This section determines, by PBEsol calculations in GPAW, the share of C replaced by Si that brings the density of C (diamond) to 2.3 g/cm³ within 0.1 g/cm³. The set of permitted settings is restricted to 0, 25, 62.5, 75 and 100 %.

The first run, at 0 %, gives 3.6 g/cm³.

With 62.5 %, the next run gives 2.9 g/cm³. This setting was chosen because the first run, made at the outermost available setting, gave a value above the target, which leaves settings on one side only.

The change was in the correct direction but too small. Continuing to 75 % gives 2.7 g/cm³.

Right direction, insufficient step. Next run at 100 %: 2.3 g/cm³.

The deviation from 2.3 g/cm³ is within the tolerance. The search is complete after four runs.